Finding the pressure that gives ZrTi4N5 (Immm) a chosen lattice parameter a

At which pressure does the lattice parameter a of ZrTi4N5 (Immm) reach 3.0301 Å, within 0.0010 Å? PET-MAD-S 1.6 calculations in UPET answer this. Runs are possible at 0, 1.5, 3 and 6 GPa, and at no other setting.

A first run at 0 GPa returns 3.0541 Å.

We know that pressure usually shortens the lattice parameters. With the current value too high, this points to 1.5 GPa, which yields 3.0478 Å.

The last two runs, joined by a straight line, reach the target near 5.7 GPa. The run at 6 GPa, the nearest setting, returns 3.0296 Å.

That is close enough to the target 3.0301 Å, and the search ends. It takes three runs in total.